Finding a crystal of chosen refractive index among crystals that contain hafnium

Calculations with PBE in VASP 6.6.1 are run on one candidate at a time to find which of 8 crystals that contain hafnium has a refractive index of 2.488, within 0.020.

Earlier calculations supply the minimum direct gap for the candidates, tabulated here.

```
candidate,structure,minimum direct gap (eV)
Li2HfMoO6,R3,2.6
Ca2ZrHfO6,R3m,3.7
ZrHf3O8,C222,4.3
Mg2HfTiO6,Pmm2,3.1
Sr2HfTiO6,Amm2,3.2
HfSiO4,I4_1md,3.2
Sr2ZrHfO6,Amm2,3.9
HfAl2SnO6,P4/mmm,2.2
```

Earlier results suggest that, within crystals that contain hafnium, the refractive index is mostly lower where the minimum direct gap is larger. This informs the next choice.

The first candidate is Sr2HfTiO6, with a refractive index of 2.188.

As the value is below the target, Li2HfMoO6 is chosen next for its smaller minimum direct gap of 2.6 eV. It yields 2.366.

A linear estimate from the last two results places the target near a minimum direct gap of 2.2 eV. The closest remaining candidate is HfAl2SnO6, at 2.2 eV, which gives 2.605.

Search closed without a match. On the results so far and the rule guiding the search, the wanted crystal should have a minimum direct gap between 2.2 eV and 2.6 eV, but none of the untried candidates falls within that range. The nearest result was that of HfAl2SnO6, at 2.605.